## Identifying a crystal with the target effective hole mass among crystals of three elements

Which of 9 crystals of three elements has an effective hole mass of 2.12 mₑ within 0.07 mₑ? The effective hole mass is calculated with PBE in GPAW, one candidate at a time. Structural relaxation was carried out beforehand with r2SCAN. Values of band gap for all candidates, taken from earlier calculations, are as follows.

| candidate | structure | band gap (eV) |
|---|---|---|
| CdPb3Se4 | C2/m | 0.7 |
| TiSi2C3 | P3m1 | 0.7 |
| Tl3AsSe3 | R3m | 0.7 |
| In7As2P5 | C2 | 0.3 |
| NaBrO3 | R3m | 3.5 |
| Cs3AuS | P6_3/mmc | 1.8 |
| Mg3Al2S6 | R3 | 2.9 |
| Al4GaAs5 | Cm | 1.4 |
| Mg3Zn5Te8 | Pm | 1.5 |

Earlier results for crystals of three elements show that those with a larger band gap mostly have a larger effective hole mass, which guides the choice.

1. First, CdPb3Se4 is calculated, giving 0.24 mₑ.
2. This is too low, so a crystal with a larger band gap follows: Mg3Al2S6 (2.9 eV), which gives 2.08 mₑ.

The target is met by Mg3Al2S6, at 2.08 mₑ, after two runs.